## Picking one of the crystals of three elements by its minimum direct gap

Among 12 crystals of three elements, find one with a minimum direct gap of 2.893 eV (tolerance 0.090 eV). Calculations: r2SCAN+rVV10 in VASP, one candidate per run. All structures had been relaxed with rev-vdW-DF2 before these runs.

The mean atomic mass is already known for each candidate:

\begin{tabular}{lrr}
\hline
candidate & structure & mean atomic mass (u) \\
\hline
Pb8SeS7 & Fmm2 & 123 \\
MgSnO2 & P4/nmm & 44 \\
MgSn3O4 & P4mm & 56 \\
SnPb3O4 & Pm & 101 \\
In2B3N5 & Fmm2 & 33 \\
AlBN2 & Pmmn & 16 \\
ZnPbS2 & P-6m2 & 84 \\
SnPb3S4 & Pmm2 & 109 \\
HfSeS & P6\_3mc & 97 \\
WMoO6 & Pm & 47 \\
Ga2Ge2O5 & P-3m1 & 41 \\
Pb2TeSe & C2/m & 155 \\
\hline
\end{tabular}

Going by past results for crystals of three elements, those with a higher mean atomic mass mostly show a smaller minimum direct gap, and the candidate is chosen accordingly.

The first candidate is HfSeS, with a minimum direct gap of 1.156 eV. Fell short. Next, In2B3N5, whose mean atomic mass is lower at 33 u, gives 2.913 eV. It matches 2.893 eV, which ends the search after two runs.